**Searching crystals that contain cadmium for a target minimum direct gap**

This page follows a search among 10 crystals that contain cadmium for a minimum direct gap of 1.391 eV, within 0.020 eV. Each candidate gets its own r2SCAN calculation in GPAW. We take the structures from an earlier relaxation with PBEsol.

We start from the mean atomic mass, already known for all candidates:

```
candidate                 mean atomic mass (u)
ZnCd2S3 (Imm2)                              64
CdPbSe2 (Pmn2_1)                           119
CdPbSeS (R3m)                              108
BeCd3Se2S2 (P3m1)                           71
ZnCd2Te3 (Imm2)                            112
ZnCd2Se3 (Imm2)                             88
Cd4SeS3 (Pm)                                78
KCdF3 (cubic perovskite)                    42
AlInCdTe4 (I-4)                            109
Cd2SeS (P3m1)                               84
```

We choose candidates using a trend from earlier results for crystals that contain cadmium: where the mean atomic mass is higher, the minimum direct gap is mostly smaller. The first candidate is BeCd3Se2S2, and its minimum direct gap comes out as 1.420 eV. The result is too high. Next comes Cd4SeS3, whose mean atomic mass is higher at 78 u, and it yields 1.415 eV. From the last two points, a straight line gave about 112 u for the mean atomic mass at the target. ZnCd2Te3, with 112 u, was nearest among those left and gave 1.380 eV. This is the crystal we look for, and no further candidates are needed.